# A worked search: matching a target maximum zone-centre phonon frequency without LO shift among crystals that contain lanthanum

Using SevenNet-l3i5 in SevenNet 0.13.0, we calculate the maximum zone-centre phonon frequency without LO shift of one candidate at a time, looking among 10 crystals that contain lanthanum for one that gives 753.3 cm⁻¹ within 20.0 cm⁻¹. The table below lists the volume per atom of each candidate, taken from earlier calculations.

| candidate | structure | volume per atom (Å³) |
|---|---|---|
| La2LuYO6 | Pm | 14.940 |
| LaAl2BiO6 | Fm-3m | 10.998 |
| LaTaN2F2 | Cmc2_1 | 15.053 |
| La2CdSiO6 | R-3 | 12.761 |
| La6ZnGeC2 | P4/mmm | 28.020 |
| La2AlRuO6 | R-3 | 11.978 |
| LaY2TiO6 | P3m1 | 13.513 |
| RbLaSn2O6 | P4/mmm | 14.030 |
| LaLuO3 | P3m1 | 14.741 |
| LaAu | Cmcm | 28.137 |

Among crystals that contain lanthanum, earlier results show that the maximum zone-centre phonon frequency without LO shift is mostly lower when the volume per atom is larger. This guides our choice of candidate. Our first calculation is for LaLuO3, with a result of 508.6 cm⁻¹. Too low. The next candidate should have a smaller volume per atom, so we take LaAl2BiO6, at 10.998 Å³, and get 748.1 cm⁻¹. This crystal matches the target closely enough, and the search is complete.